### Matching a required bulk modulus among crystals of space group P6_3/m

A bulk modulus of 81 GPa, within 6 GPa, is the target for a search among 8 crystals of space group P6_3/m. The calculations use PET-MAD-S 1.6 in UPET 0.3.1, one candidate after another. The table gives the volume per atom of the candidates, known from earlier calculations.

| candidate | volume per atom (Å³) |
|---|---|
| Sn3As4 | 32.99 |
| Ge3N4 | 12.31 |
| Nb3S4 | 19.55 |
| Hf3Ru2 | 19.47 |
| Si3N4 | 10.39 |
| Sn3N4 | 16.75 |
| Nb3Se4 | 22.11 |
| Sn3P4 | 29.65 |

Earlier results for crystals of space group P6_3/m show that those with a larger volume per atom mostly have a lower bulk modulus. This guides the choice among the candidates.

The first candidate is Si3N4, with a bulk modulus of 237 GPa. This is too high, so the next candidate has a larger volume per atom: Sn3As4, at 32.99 Å³. It gives 36 GPa. A straight line through the last two results puts the target at a volume per atom of about 27.93 Å³. Of the crystals left, Sn3P4 comes nearest (29.65 Å³) and gives 48 GPa. Drawing a straight line through the last two results gives a volume per atom of about 20.46 Å³. Nb3S4, with 19.55 Å³, lies nearest and yields 85 GPa. This is the crystal that was looked for, and the search stops here.